Finding the biaxial strain in the (100) plane that gives IrWO6 (P4/mmm) a chosen in-plane stress

We ask at which biaxial strain in the (100) plane the in-plane stress of IrWO6 (P4/mmm) reaches 4.0 GPa within 0.4 GPa, and answer this with PET-MAD-S 1.6 calculations in UPET. We compute this quantity only at -1, -0.5, +0.5 and +1 %.

At -1 %, the calculation yields -4.2 GPa. So far the value is too low. The known trend that more stretching needs more tensile stress points toward -0.5 %, and the run there produces -2.1 GPa. Drawing a straight line through the two latest results places the target at about +0.95 %. At the nearest setting, +1 %, we find 3.8 GPa. With this value inside the tolerance around the target of 4.0 GPa, the search concludes.